The lattice parameter a of ZrO2 (P4_2/nmc) is to reach 3.5522 Å, within 0.0080 Å, by choice of the share of Zr replaced by Ti. Runs use PET-OMAD-S in UPET. The available settings are limited to 0, 25, 50 and 75 %.

The search starts at 75 %, with a result of 3.4174 Å.

The result of the first run, made at an end of the range, is too low. Only settings on one side are left, and 25 % comes next, giving 3.5474 Å. This meets the target within the tolerance. The search ends after two runs.